# Finding the strain along [001] under uniaxial stress that gives La2Zr2O7 (Fd-3m) a wanted density

At which strain along [001] under uniaxial stress does the density of La2Zr2O7 (Fd-3m) reach 5.91 g/cm³, within 0.01 g/cm³? We answer this with PBE calculations in CP2K 2026.2. The choice is limited to 0, +1.5, +3 and +4.5 %, the only settings at which runs can be made.

Start with +3 %: the result is 5.83 g/cm³.

So far the result is too low. We know that stretching a crystal usually lowers its density, so we move to 0 % and get 5.91 g/cm³.

That is close enough to the target of 5.91 g/cm³, and we are done after two runs.